One at a time, candidates from 11 crystals of space group P4/mmm are calculated with MACE-MPA-0 in MACE 0.3.16, until one shows a volume per atom of 14.5 Å³ within 0.2 Å³.

The candidates and their known mean atomic mass are as follows:

```
candidate	mean atomic mass (u)
Sr2Ir2O5	71.1
NbAu	144.9
LuScAl2O6	37.0
KCu4Se3	66.3
Al2NiRu	53.4
SrLi2TaNbO7	40.6
SrZr2PbO6	57.3
MgCuPb2O4	70.8
VMn2Al	47.0
Fe3Pd4Pt	98.5
AgPd	107.1
```

Earlier results for crystals of space group P4/mmm show that those with a higher mean atomic mass mostly have a larger volume per atom. This guides the choice of the next candidate.

For the first candidate, LuScAl2O6, the result is 9.7 Å³. Too low, so Fe3Pd4Pt is tried next, with a higher mean atomic mass of 98.5 u. Its result is 14.5 Å³. Since the value is within the tolerance, this crystal is the answer, and no further crystals need to be checked.